Searching among films that contain lead for a target ionisation energy

Which of 8 films that contain lead has an ionisation energy of 4.577 eV, within 0.020 eV? The ionisation energy is calculated for one candidate at a time with HSE03 in VASP 6.6.1. The crystal structures had been relaxed with PBEsol before these calculations. For each candidate, the band gap from earlier calculations is given in the table below.

\begin{tabular}{lrrr}
\hline
candidate & crystal structure & film & band gap (eV) \\
\hline
PbSe(001) & rock salt & 12.2 Å & 1.2 \\
CdPbSeS(11-20) & R3m & 4.1 Å & 2.5 \\
Pb3SeS2(10-10) & P-3m1 & 3.7 Å & 1.2 \\
Cd2SnPb2S5(11-20) & R3m & 8.0 Å & 1.8 \\
Pb4SeS3(11-20) & R-3m & 4.2 Å & 2.1 \\
Pb5TeSe2S2(11-20) & R-3m & 4.3 Å & 1.9 \\
Pb2TeS(110) & P4/mmm & 6.3 Å & 1.2 \\
PbTe(100) & NiAs type & 4.5 Å & 1.3 \\
\hline
\end{tabular}

Earlier results for films that contain lead show a tendency for the ionisation energy to be higher when the band gap is larger. This is used to guide the selection.

Starting with PbTe(100), we obtain an ionisation energy of 5.025 eV.

The result lies above the target. Moving to a smaller band gap, we calculate PbSe(001) (band gap 1.2 eV) and find 4.587 eV.

With this result, the crystal sought has been found, after two runs in total.